We look for the strain along [0001] under uniaxial stress at which the mean nearest-neighbour distance of Ti4MoN5 (R-3m) reaches 2.1054 Å, within 0.0007 Å, and answer this with PBEsol calculations in VASP. At present the workflow accepts just the settings -3, -1.5, 0, +1.5 and +3 %.

Our first run uses +3 % and returns 2.1086 Å.

The current value is too high, and stretching a crystal usually moves its atoms apart. The next run therefore uses 0 % and returns 2.1019 Å.

Drawing a straight line through the last two results, we expect the target at about +1.6 %. The closest setting we can use is +1.5 %, which gives 2.1050 Å.

This falls within the tolerance, which completes the search in three runs.